Screening crystals of space group I4_1/amd for a target refractive index

The workflow calculates the refractive index of 10 crystals of space group I4_1/amd, one at a time. It stops when a result lies within 0.1 of 3.0. The calculations use PBEsol in the unnamed plane-wave code.

Earlier calculations provide the starting data. The table lists the minimum direct gap for each candidate.

| candidate | minimum direct gap (eV) |
|---|---|
| PaYO4 | 3.112 |
| ThSiO4 | 5.074 |
| TiO2 | 2.442 |
| ZrO2 | 4.111 |
| HfSiS4 | 1.785 |
| NbBO4 | 2.780 |
| ThO2 | 3.015 |
| HfO2 | 4.623 |
| ThGeO4 | 4.070 |
| TaBO4 | 3.629 |

Earlier results cover crystals of space group I4_1/amd. They show that a larger minimum direct gap mostly comes with a lower refractive index. The workflow uses this to pick candidates.

The first candidate is ThO2. Its refractive index comes out as 2.0.

The target is higher than this result. The next choice is HfSiS4, whose minimum direct gap is smaller, at 1.785 eV. It gives 3.0.

The sought crystal has been found. No further candidates are checked.